### Screening of films that contain hafnium for a target ionisation energy

The objective was an ionisation energy of 7.229 eV, within 0.100 eV, from one of 9 films that contain hafnium. Candidates were calculated one after another in CP2K with PBE. Structural relaxation had been done separately, with PBEsol. From earlier calculations, the band gap was available for every candidate:

```
candidate       crystal structure    film  band gap (eV)
Y2HfGeO7(010)                  Cm  13.9 Å            3.7
Li2HfO3(010)                 C2/c   4.5 Å            2.2
MgHf2O5(001)                 Cmcm   5.2 Å            3.4
HfSiO4(110)              I4_1/amd   4.7 Å            4.0
HfSiC2(11-20)                P3m1   8.3 Å            1.0
HfC(110)              zinc blende   7.1 Å            0.4
HfCdAs2O8(100)              I-4m2   3.4 Å            2.0
HfSnS4(110)                  Imma  10.2 Å            1.1
Cs2HfS3(010)               P2_1/m   7.7 Å            2.6
```

Among films that contain hafnium, earlier data showed band gap and ionisation energy mostly rising together: a larger band gap usually meant a higher ionisation energy. Candidates were picked accordingly.

1. The initial candidate, Li2HfO3(010), yielded an ionisation energy of 4.817 eV.
2. The value was below the target. HfSiO4(110) followed, with a larger band gap of 4.0 eV, and yielded 7.878 eV.
3. A linear estimate from the last two results placed the target near a band gap of 3.6 eV. The closest remaining candidate, Y2HfGeO7(010) at 3.7 eV, returned 5.644 eV.

The search ended without a match. Based on the results so far and the rule that guided the search, the wanted crystal was expected to have a band gap between 3.7 eV and 4.0 eV, but none of the untried candidates fell in that range. The closest result was that of HfSiO4(110), at 7.878 eV.